**Screening crystals of space group P-1 for a set density**

We have 13 crystals of space group P-1 and want one with a density of 3.277 g/cm³, give or take 0.300 g/cm³. Each candidate gets its own PBE calculation in the unnamed code. The mean atomic mass of every candidate is already known, as the table below lists.

| candidate | mean atomic mass (u) |
|---|---|
| Na | 22.99 |
| ZnInC2N2 | 38.71 |
| Al2H | 18.32 |
| Br | 79.90 |
| AlCu | 45.26 |
| K | 39.10 |
| Pb | 207.20 |
| CaB6 | 14.99 |
| AlGeSbH2 | 44.68 |
| Si | 28.09 |
| Sn | 118.71 |
| PtSe2 | 117.67 |
| Rb | 85.47 |

Earlier data on crystals of space group P-1 suggest that the mean atomic mass and the density rise together: a higher mean atomic mass mostly comes with a higher density. The choice of candidates follows this.

The search starts with AlCu. Its density is 5.327 g/cm³. To bring the value down, we try Al2H, with a mean atomic mass of 18.32 u, which is lower. It returns 2.063 g/cm³. The last two results, joined by a straight line, suggest a mean atomic mass of about 28.34 u. Among those left, Si (28.09 u) fits best. Its result is 3.092 g/cm³. This is the crystal the search is after, found after three runs.